Which of 10 crystals of space group P3m1 has a volume per atom of 32.30 Å³, within 0.80 Å³? The volume per atom is calculated with PET-MAD-S 1.6 in UPET, one candidate at a time.

The mean atomic mass, already known, is listed for each candidate:

| candidate | mean atomic mass (u) |
|---|---|
| Ge2Sn3C | 85.57 |
| Al5Ga3N8 | 28.51 |
| Mg2Zn3PbTe6 | 101.46 |
| Zn4TeSeS2 | 66.53 |
| Al6SbN5 | 29.47 |
| Na2LiBr2Cl | 41.36 |
| Ga3AsPN | 54.85 |
| HgPbSeS | 129.71 |
| Cu6TeSeS4 | 59.67 |
| ZnAg2SnH8 | 33.99 |

In earlier results for crystals of space group P3m1, mean atomic masses and volumes per atom mostly rise together, a higher mean atomic mass going with a larger volume per atom. This guides the choice.

Start with ZnAg2SnH8: 14.45 Å³. The result is too low. Mg2Zn3PbTe6, with the higher mean atomic mass of 101.46 u, follows and gives 32.75 Å³. This is the crystal sought. The search took two runs.